Choosing the biaxial strain in the (111) plane at which GaAs (Pa-3) attains a required volume per atom

At which biaxial strain in the (111) plane does the volume per atom of GaAs (Pa-3) reach 20.40 Å³, to within 0.08 Å³? Calculations with MACE-MPA-0+D3(BJ) in MACE 0.3.16 are used to find out. The choice of settings is limited to -3, -1.5, 0, +1.5 and +3 %, and no further values can be calculated.

A first calculation at 0 % yields 21.18 Å³. The current value is too high. It is known that stretching a crystal usually gives it more volume, so the appropriate next step is -1.5 %, for which the value is 20.79 Å³.

A linear estimate from the last two runs puts the target at roughly -3.0 %. We therefore run at -3 %, the closest available setting, and obtain 20.41 Å³. That is close enough to the target to count, and the search ends here.